Target: a volume per atom of 10.270 Å³ ± 0.600 Å³, among 13 crystals that contain tin. Each volume per atom is calculated individually with PBE in VASP 6.6.1. The mean atomic mass is available for each candidate beforehand:

\begin{tabular}{lrr}
\hline
candidate & structure & mean atomic mass (u) \\
\hline
VSnBC & P3m1 & 48 \\
GeSn3C6 & Cm & 50 \\
HfSiGeSnO8 & Pmmm & 44 \\
Lu3Fe4Sn4 & Immm & 111 \\
ZrHfSnS6 & P3m1 & 65 \\
Sn2Pb2SeS3 & R3m & 103 \\
SnPb2TeSe2 & Immm & 136 \\
Fe3W3Sn2 & P-6m2 & 120 \\
YMgAuSn & F-43m & 107 \\
SiGeSn2O8 & C2/m & 39 \\
Ba3Zr2SnO9 & P4/mmm & 57 \\
Mg2InSn & Cmmm & 71 \\
MgZn4SnO6 & P3m1 & 42 \\
\hline
\end{tabular}

Previous results for crystals that contain tin show mean atomic mass and volume per atom rising together in most cases, with a higher mean atomic mass usually paired with a larger volume per atom. This guides the selection. Starting with ZrHfSnS6, we obtain a volume per atom of 21.824 Å³. Since the value is too high, we choose SiGeSn2O8, whose mean atomic mass is lower at 39 u. The result is 10.673 Å³. The search ends with SiGeSn2O8, at 10.673 Å³ against a target of 10.270 Å³, after two runs.